## Strain normal to the plane of YBe2N2Cl (P-6m2) as a function of biaxial strain in the (0001) plane, and where it meets the target

Using PBE in VASP, I looked for the biaxial strain in the (0001) plane that brings the strain normal to the plane of YBe2N2Cl (P-6m2) to -0.160 %, to within 0.020 %. Keep in mind that we can run it at -1.6, -0.8, +0.8 and +1.6 %, and at no other setting.

The first run was at -1.6 %, with a result of 0.166 %.

The value so far is too high. Since a crystal that is stretched in a plane usually gets thinner across it, the next setting belongs on the side that corrects this, so I tried +0.8 %, which gives -0.079 %.

The linear estimate from the two latest runs is about +1.59 %. At +1.6 %, the nearest setting available, the result was -0.157 %.

This result is close enough to -0.160 %, so no further runs are needed. The search took three runs in total.